Target: a band gap of 0.389 eV (tolerance 0.007 eV) for ScGe2SbTe5 (P3m1), adjusted through the pressure. Method: PBE, VASP. Prior to these calculations, the crystal structures were relaxed with rev-vdW-DF2. Within this data set, the setting takes the values 0, 0.5, 1 and 2 GPa only.

The search starts at 0 GPa, with a result of 0.420 eV. A value that is too high at the very end of the range leaves only the settings on one side to be tried, and the search accordingly moved to 1 GPa, where the result was 0.353 eV. From a straight line through the previous two runs, the target is expected at about 0.46 GPa. The next run was therefore made at 0.5 GPa and gives 0.385 eV. This is within the tolerance, and the search ends after three runs.